### Screening crystals that contain oxygen for a target refractive index

Among 11 crystals that contain oxygen, we seek one with a refractive index of 1.637 ± 0.020, computing candidates in turn with PBEsol using VASP 6.6.1. Each candidate's minimum direct gap, taken from earlier calculations, is listed in the table.

| candidate | structure | minimum direct gap (eV) |
|---|---|---|
| MgSiO3 | R-3 | 6.1 |
| Ca2ZnWO6 | I4/m | 3.0 |
| ZrTiPb2O6 | I4mm | 2.6 |
| KPCO | R3m | 3.5 |
| LaIO | P4/nmm | 3.2 |
| NaYSO | Pmm2 | 2.0 |
| Ti3GeO8 | C2 | 3.6 |
| Mg2GeSnO6 | C2/m | 2.3 |
| SiO2 | P3_121 | 6.0 |
| NaAgH2O2 | Pma2 | 1.4 |
| MgZnO2 | P-6m2 | 1.9 |

Earlier results show that crystals that contain oxygen with a larger minimum direct gap mostly have a lower refractive index. The selection follows this trend.

1. MgZnO2 is tried first, with a refractive index of 1.979.
2. This is too high, so a crystal with a larger minimum direct gap follows: KPCO (3.5 eV), giving 1.630.

This crystal is the one sought, and the search ends.